### Searching crystals of space group P4/mmm that contain gold for a target maximum zone-centre phonon frequency without LO shift

Using PET-OMat-S in UPET, the maximum zone-centre phonon frequency without LO shift is calculated candidate by candidate until one of the 9 crystals of space group P4/mmm that contain gold comes within 4 cm⁻¹ of 206 cm⁻¹.

Known values of mean atomic mass for all candidates are listed here.

| candidate | mean atomic mass (u) |
|---|---|
| VZn2Au | 95 |
| In4NiAu | 119 |
| Ti2AuPt | 122 |
| V2FeAu | 89 |
| AlNi6Au | 72 |
| TiAg2Au | 115 |
| Zn2CrAu | 95 |
| InAg2Au | 132 |
| FeNiAu2 | 127 |

Earlier results for crystals of space group P4/mmm that contain gold show that those with a higher mean atomic mass mostly have a lower maximum zone-centre phonon frequency without LO shift. This guides the choice of candidates.

The first candidate is Ti2AuPt, and its maximum zone-centre phonon frequency without LO shift comes out as 259 cm⁻¹. That is too high, so a crystal with a higher mean atomic mass comes next: InAg2Au, with 132 u. It gives 135 cm⁻¹. Following a straight line through the previous two results, a mean atomic mass of about 126 u should hit the target. The candidate nearest to that is FeNiAu2 (127 u), giving 206 cm⁻¹. The target of 206 cm⁻¹ is met by FeNiAu2, at 206 cm⁻¹, and the search ends after three runs.